Selecting from crystals that contain scandium by band gap

From a set of 10 crystals that contain scandium, a crystal with a band gap of 0.6 eV, within 0.1 eV, is to be found. For this, LDA calculations in VASP 6.6.1 are carried out on one candidate after another. The geometries were not optimized with the present method. They had been relaxed with PBE in advance.

The table below gives the known mean atomic mass of every candidate.

```
candidate          mean atomic mass (u)
ScGaAs2 (R3m)                        66
ScInS3 (P6_3/mmc)                    51
Sc4GeSnTe8 (C222)                    99
Sc2CoIrO6 (C2/m)                     44
Sc3AlIn2N6 (C2/m)                    40
Y3Sc2InN6 (P3m1)                     46
Y4MgScOs2 (R-3m)                    101
ScTaFeCo (P4mm)                      85
Sc6BiSb (P-6m2)                      75
ScAlO3 (R32)                         24
```

For crystals that contain scandium, the band gap is mostly smaller where the mean atomic mass is higher, according to earlier results. This relation informs the selection.

The first crystal taken up is Sc6BiSb, and its band gap is found to be 0.0 eV. As the value is too low, a candidate with a lower mean atomic mass is selected, namely ScGaAs2, with 66 u. Its result is 0.6 eV. The crystal thus meets the target of 0.6 eV, and the search concludes.